**Tuning the minimum direct gap of InAs (zinc blende) by adjusting the thickness of a film with (110) faces**

We set out to find which thickness of a film with (110) faces gives InAs (zinc blende) a minimum direct gap of 0.960 eV, within 0.007 eV, by calculating with RPBE+D3 in GPAW. The crystal structures had already been relaxed with PBEsol before these calculations were made. The calculations can only be run at a fixed set of settings, however: 4.3, 6.5, 8.6 and 10.8 Å.

We begin at 10.8 Å, which yields 0.752 eV. The search began at an extreme setting, and the result came out too low. That leaves settings on one side only. Trying 8.6 Å next gives 0.939 eV. Since the last step helped but did not reach the target, the following run is further along, at 6.5 Å, with a result of 0.957 eV. That lies within the tolerance, and no further runs are needed.